The task is to find the share of K replaced by Na at which KCuMoN2 (P-4m2) has a volume per atom of 14.72 Å³, give or take 0.10 Å³. We use PBE in VASP and try one setting after another. Only 0, 25, 50, 75 and 100 % are available as settings for the runs, and any answer must be chosen from among them.

The first run is made at 0 % and gives a value of 16.85 Å³. Since the first run sat at the edge of the available settings and its value was too high, all remaining candidates lie on one side. Of these, 50 % comes next, and it gives 16.04 Å³. That step helped, though not enough. Going further, to 100 %, we get 14.77 Å³. That result is close enough to the target, 14.72 Å³, and the search ends after three runs.